# Finding a crystal with a given Young's modulus among crystals of space group P3m1

Task: among 15 crystals of space group P3m1, find one whose Young's modulus is 178.5 GPa, within 10.0 GPa. Candidates are computed one after another. We use PET-OMAD-S in UPET 0.3.1. The table gives the mean nearest-neighbour distance for each candidate. These values come from earlier calculations.

```
candidate,mean nearest-neighbour distance (Å)
SiSn2Pb,2.6738
ZnCdTeSe,2.5707
Y3Sc2InP6,2.7137
Cd2HgTeS2,2.5726
Ti8V2C3N3,2.1782
ZrNb2CN2,2.2076
AlGa2P3,2.3571
InCuAu2Sn,2.6994
B3AsPN,1.7969
Zn5CdTe3S3,2.4401
AlGa5In2P8,2.3906
HfMoSi,2.5172
CaPb2BiAs,3.0565
SiSnPb2,2.7437
GaInN2,1.9961
```

We limit the rule to crystals of space group P3m1. For these, earlier results show that a larger mean nearest-neighbour distance mostly means a lower Young's modulus. The next candidate is chosen accordingly.

Cd2HgTeS2 is calculated first. Its Young's modulus is 37.5 GPa.

The value falls short of the target. We pick a smaller mean nearest-neighbour distance. Ti8V2C3N3 has 2.1782 Å and yields 177.0 GPa.

That is the crystal we wanted. The search took two runs.